Share of Ge replaced by Sn and the longitudinal speed of sound of Mg2Ge (antifluorite)

The aim was to find the share of Ge replaced by Sn that brings the longitudinal speed of sound of Mg2Ge (antifluorite) to 5.50 km/s, within 0.05 km/s. I calculated it with PET-OMAD-S in UPET 0.3.1. Calculations are possible at 0, 25, 50, 75 and 100 % only, and at no other setting.

I started at 25 %, which gives 5.23 km/s. Since the result is too low and one run cannot show the direction, I ran a second calculation at 75 %. The result is 4.57 km/s. A straight line through the last two runs reaches the target at about 5 %. The nearest setting available is 0 %, which gives 5.53 km/s. That result lies close enough to the target of 5.50 km/s, and the search stops after three runs.